Adjustment of share of O replaced by P to obtain a given density of states near the Fermi level in MoSn3O8 (Cmmm)

At which share of O replaced by P does the density of states near the Fermi level of MoSn3O8 (Cmmm) come to 0.230 states/eV per atom, within a tolerance of 0.004 states/eV per atom? This is established through calculations with PBEsol using VASP. Only the settings 0, 3.12, 6.25 and 12.5 % are accessible to calculation.

At 0 %, the first run produces a value of 0.260 states/eV per atom. At the limit of the range the value obtained was higher than required. The search therefore moves inward to 6.25 %, for which the calculation gives 0.232 states/eV per atom. With this result the target of 0.230 states/eV per atom is met within the tolerance, and the search is complete.